For AlGa3O6 (Cm), the pressure is varied until the band gap comes within 0.02 eV of 2.54 eV, with each setting calculated in SIESTA at the PBE level. Calculations can be performed only at 0, 2.5, 5, 7.5 and 10 GPa.

Starting at 0 GPa, the first result is 2.26 eV.

With the first run made at a limit of the range and its value too low, settings on only one side are left for consideration. 5 GPa is selected next. The result is 2.49 eV.

Moving on in the same direction, a run at 10 GPa is made, giving 2.70 eV.

Since the results at 5 GPa and 10 GPa bracket the target, a run at 7.5 GPa is carried out next and yields 2.60 eV.

The search is closed without a setting that meets the tolerance. For 5 GPa and 7.5 GPa, neighbouring settings, the results enclose the target of 2.54 eV, but both miss it by more than allowed. 5 GPa gives the closer result, 2.49 eV. From a linear fit through the two results, about 6.1 GPa is estimated for the target.